Using GPAW 26.7.0 with HSE06@PBE, we determine the shear strain between [001] and [010] at which the minimum direct gap of Ga8As7P (Cm) comes to 0.71 eV, allowing a tolerance of 0.02 eV. The geometries were taken from a preceding relaxation with PBE. Runs are limited to 0, +1.8, +3.6 and +5.4 %, and no intermediate settings are available.

The initial calculation at 0 % yields 1.03 eV.

A value that is too high at the outermost setting leaves only one direction for the search. The next run therefore used +3.6 %, and the value obtained was 0.87 eV.

The last step went the right way but not far enough, so the next run is at +5.4 %, further on. It gives 0.71 eV.

The deviation from the target is now within the tolerance. In all, three runs were made.